At what biaxial strain in the (010) plane does the strain normal to the plane of CoCuAg2 (P2/m) come to 0.719 %, within 0.100 %? To answer this, we carried out PBEsol calculations with VASP 6.6.1. Only the settings -1.6, -0.8, +0.8 and +1.6 % are accessible in these calculations.

At +1.6 %, the first calculation yields -1.186 %.

Our value is too low. We know that a crystal that is stretched in a plane usually gets thinner across it, so the next setting to try is -0.8 %, and it yields 0.669 %.

This value is close enough to the target of 0.719 %, and no further runs are needed.